This search uses SevenNet-l3i5 in SevenNet to find the biaxial strain in the (001) plane at which KNiF3 (cubic perovskite) reaches a density of 3.871 g/cm³ within 0.010 g/cm³. Runs were not possible at arbitrary settings. We could use -3, -1.5, 0, +1.5 and +3 % and no others.

A first run at 0 % returns 3.800 g/cm³. The result so far is too low. Since stretching a crystal usually lowers its density, the next setting should lie on the side that corrects this, so we ran -3 %, which gave 3.948 g/cm³. Drawing a straight line through the last two results, we expect the target near -1.4 %. We take the closest setting we can, -1.5 %, and get 3.874 g/cm³. This result meets the target within the tolerance, so we stopped the search at this point.

The next table gathers the runs from this section in the sequence in which they were done.

| strain (%) | density (g/cm³) |
|---|---|
| 0 | 3.800 |
| -3 | 3.948 |
| -1.5 | 3.874 |